Our target is an elastic constant C33 of 148.96 GPa, within 20.00 GPa, among 14 crystals of space group P-3m1. Candidates are calculated one at a time with PBEsol in the unnamed plane-wave code. Each candidate's mean nearest-neighbour distance is already available from earlier calculations, and we list these values here.

| candidate | mean nearest-neighbour distance (Å) |
|---|---|
| SrPbO2 | 2.5477 |
| TaMo2C2N | 2.1555 |
| WMo3N4 | 2.1498 |
| In3Cu2 | 2.7118 |
| Zr2NbC2N | 2.2687 |
| CaMg2Sb2 | 2.9165 |
| AuRhSn2 | 2.6984 |
| Ti3SnPb2O9 | 2.1138 |
| TaNbC2 | 2.2578 |
| Ti3Ta3Al2C4 | 2.2450 |
| LuGa2InO6 | 1.9903 |
| MgPb2SeS2 | 2.8321 |
| SrCaCu2P2 | 2.5730 |
| HfNb2CN2 | 2.2037 |

For crystals of space group P-3m1, earlier results indicate that the elastic constant C33 is mostly lower where the mean nearest-neighbour distance is larger. We rely on this when choosing candidates. The search starts with Zr2NbC2N, which gives 483.02 GPa. Being above the target, this calls for a candidate with a larger mean nearest-neighbour distance. In3Cu2, at 2.7118 Å, gives 103.18 GPa. A straight line through the last two results puts the target at a mean nearest-neighbour distance of about 2.6584 Å. Of the candidates left, AuRhSn2 comes nearest, with 2.6984 Å, and it gives 241.60 GPa. Our results, together with the rule that guided the search, narrow the mean nearest-neighbour distance of the wanted crystal to a window from 2.6984 Å to 2.7118 Å. No untried candidate lies in that window, so the search ends here after three runs. The closest result was 103.18 GPa for In3Cu2.